Searching crystals that contain antimony for a chosen mean nearest-neighbour distance

Using PBE in VASP, we calculate the mean nearest-neighbour distance of 11 crystals that contain antimony one at a time until one reaches 2.5173 Å, within 0.0300 Å.

We start from the mean atomic mass of the candidates, which is known and listed here.

| candidate | structure | mean atomic mass (u) |
|---|---|---|
| NaTaAgSbO6 | R3 | 53.0 |
| SrMg2Sb2 | P-3m1 | 76.0 |
| AlIn4Sb3P2 | R3m | 91.3 |
| Pd12Sn3Sb | Pmm2 | 109.7 |
| Al5Sb2As3 | R3m | 60.3 |
| BiSbTe3 | C2 | 142.7 |
| BaMgBi2Sb2 | Cm | 137.2 |
| KSbSO2 | P4mm | 45.0 |
| InSb | Pmmn | 118.3 |
| Al6SbAs3P2 | Cm | 47.5 |
| Ta5NbSb2 | P-4m2 | 155.1 |

Among crystals that contain antimony, a higher mean atomic mass has mostly gone together with a larger mean nearest-neighbour distance in earlier results, and the search makes use of this.

We begin with BaMgBi2Sb2, for which the calculation gives 3.1110 Å. Being above the target, this result leads us to Al5Sb2As3, which has a lower mean atomic mass of 60.3 u. The calculation returns 2.5253 Å. This crystal is therefore the one being looked for, and the search stops.